The question considered here is which pressure gives SrS (rock salt) a band gap of 2.234 eV, to within 0.010 eV. It is answered with PBE calculations carried out in Quantum ESPRESSO. The set of settings at which calculations were possible is limited to 0, 2, 4, 6 and 8 GPa.

The search begins at 0 GPa, where the value obtained is 2.520 eV.

A value that is too high at an extreme setting leaves only one direction open. Accordingly, 4 GPa was examined next, and it gave 2.371 eV.

A straight line through the last two results reaches the target at about 7.7 GPa. The nearest available setting is 8 GPa, which gives 2.231 eV.

This value meets the target of 2.234 eV within the tolerance, so no further runs are required.